A target surface energy among films with (11-20) faces

Calculations with MACE-MPA-0 in MACE are made, candidate by candidate, to find which of 11 films with (11-20) faces reaches a surface energy of 2.419 J/m² within 0.090 J/m². The table below lists the mean nearest-neighbour distance of each candidate, taken from earlier calculations.

```
candidate,crystal structure,film,mean nearest-neighbour distance (Å)
YAlO3(11-20),R-3c,7.9 Å,1.95
Si3SnC4(11-20),P3m1,8.0 Å,1.88
PtTe2(11-20),CdI2 type,8.1 Å,2.63
CoNiPt2Si2(11-20),R3m,3.9 Å,2.27
HfTaNbC3(11-20),P3m1,4.8 Å,2.18
CsIBr2(11-20),R-3m,6.4 Å,3.00
Ta2W2CN3(11-20),P3m1,4.4 Å,2.04
CrAgTe2(11-20),R3m,4.1 Å,2.68
In2CO(11-20),P3m1,3.7 Å,2.10
BN(11-20),wurtzite,3.8 Å,1.47
CoPd(11-20),WC type,6.6 Å,2.46
```

Among films with (11-20) faces, a larger mean nearest-neighbour distance has mostly gone with a lower surface energy in earlier results. The choice of candidate is guided by this. A value of 0.670 J/m² is calculated for the first candidate, PtTe2(11-20). A smaller mean nearest-neighbour distance is sought because the last value is too low. The candidate Si3SnC4(11-20) (1.88 Å) is taken and gives 1.710 J/m². With the result too low, BN(11-20) is calculated next, as its mean nearest-neighbour distance of 1.47 Å is smaller. The value obtained is 2.384 J/m². This crystal is therefore the one sought, and the search ends after three runs.